# Identification of a crystal with a given elastic constant C33 from among crystals that contain germanium

Among 10 crystals that contain germanium, one is sought whose elastic constant C33 equals 164.2 GPa within 10.0 GPa. The candidates are calculated one after the other with PET-MAD-S 1.6 in UPET 0.3.1. Earlier calculations provide the volume per atom for every candidate, as shown below.

```
candidate,volume per atom (Å³)
Ge7Te6Se (R3),27.399
Ge3Sn3N8 (R-3m),11.525
ZnGeAs2 (I-42d),22.593
LuCdGe (P6_3mc),20.644
WSiGe (I4mm),14.176
Ti3AlGe2 (P6_3/mmc),17.654
Ta3V3GaGe (R3),15.292
NbSi3Ge2C2 (P3m1),16.161
Ge11Pb (P3m1),24.531
Ti4Ge2SnC3 (P3m1),16.820
```

Among crystals that contain germanium, the elastic constant C33 has in earlier results mostly fallen as the volume per atom rises, and the search is guided accordingly. Starting with Ta3V3GaGe, the calculated elastic constant C33 is 254.4 GPa. As the value exceeds the target, the next candidate should have a larger volume per atom. This is Ti3AlGe2, at 17.654 Å³, which gives 153.3 GPa. A straight line through the last two results puts the target at a volume per atom of about 17.399 Å³. Of the crystals left, Ti4Ge2SnC3 comes nearest, with 16.820 Å³. It gives 210.2 GPa. The search therefore ends without a match. On the evidence of the results so far and the rule that guided the search, the wanted crystal should have a volume per atom between 16.820 Å³ and 17.654 Å³, yet none of the untried candidates falls within that interval. The closest value obtained was that of Ti3AlGe2, at 153.3 GPa.